Share of Zn replaced by Hg required for a target volume per atom in MgZn3Cd2O6 (Cm)

Calculations with PBEsol in Quantum ESPRESSO determine the share of Zn replaced by Hg at which the volume per atom of MgZn3Cd2O6 (Cm) comes to 13.98 Å³, within 0.10 Å³. The available settings are limited to 0, 33.3, 66.7 and 100 %.

At 100 %, the first result is 16.04 Å³. With the extreme setting, the first result was too high. The search therefore continued on the one remaining side with 66.7 %, which gave 15.02 Å³. A linear estimate points to roughly 33 %, so the next run is at the nearest setting, 33.3 %. It gives 13.99 Å³. This is within the tolerance. The search ends after three runs.